Finding the biaxial strain in the (001) plane that gives Mo (bcc) its target mean nearest-neighbour distance

This part of the work searches over biaxial strain in the (001) plane for Mo (bcc) until its mean nearest-neighbour distance matches 2.7174 Å to within 0.0020 Å, using r2SCAN calculations in the unnamed plane-wave code. We can carry out the calculations at -1.6, -0.8, 0, +0.8 and +1.6 %, and at no other settings.

We started at 0 % and got 2.7283 Å. Our current value is too high, and stretching a crystal usually moves its atoms apart. That tells us which side to search, so the next setting was -0.8 %, giving 2.7187 Å. That is within the tolerance, so the search ends here after two runs.